Among 12 crystals that contain scandium, we calculate the elastic constant C44 of one candidate at a time with PET-OMAD-S in UPET 0.3.1, looking for one within 3 GPa of 22 GPa. From previous calculations, the candidates have these values of formation energy:

| candidate | formation energy (eV/atom) |
|---|---|
| Sc4GaN5 (R-3m) | -1.71 |
| ScInPd2 (Heusler) | -0.86 |
| YSc2BN4 (I4/mmm) | -1.10 |
| Sc6SnB2Sb (P4/mmm) | -0.67 |
| YScN2 (P3m1) | -1.79 |
| YSc3InN5 (I4mm) | -1.54 |
| ScAlBi2 (R-3m) | -0.17 |
| YScN2 (I4_1/amd) | -1.93 |
| LuMg6Sc (P-6m2) | -0.01 |
| ScTe (NiAs type) | -1.24 |
| LuScBiSb (R3m) | -0.80 |
| YSc2In3N6 (P3m1) | -0.90 |

The choice is guided by a pattern seen earlier in crystals that contain scandium. Those whose formation energy is higher mostly have a lower elastic constant C44.

First up is YSc2BN4, and its elastic constant C44 is 42 GPa.

The value lies above the target. A crystal with a higher formation energy should help, so LuScBiSb (-0.80 eV/atom) is next, giving 45 GPa.

So LuScBiSb went the wrong way. The rule of thumb does not always hold, and the formation energy is only part of the picture. A value above the target calls for a crystal with a higher formation energy. The choice falls on Sc6SnB2Sb (-0.67 eV/atom), which yields 60 GPa.

With Sc6SnB2Sb, the value moved away from the target rather than toward it. The formation energy is a guide, not the whole answer, so we carry on. Since the result is above the target, LuMg6Sc is chosen next for its higher formation energy of -0.01 eV/atom. Its result is 22 GPa.

That matches the target of 22 GPa, so this crystal is the one the search was after.